Strain along [001] under uniaxial stress as a control parameter for the uniaxial stress of AlGa3SbAs3 (Cm)

The uniaxial stress of AlGa3SbAs3 (Cm) was calculated with UPET 0.3.1 at the PET-OMat-S level for several values of the strain along [001] under uniaxial stress, until a value of 0.71 GPa was reached within 0.10 GPa. Only the settings -1.6, -0.8, +0.8 and +1.6 % could be sampled in the calculations.

A first run at -0.8 % gave -0.78 GPa.

The value obtained so far was too low. Since more stretching needs more tensile stress, the search moved to +1.6 %, which gave 1.45 GPa.

A straight line through the last two runs reaches the target at about +0.80 %. The nearest available setting, +0.8 %, gave 0.72 GPa.

This is within the tolerance, and the search was therefore ended.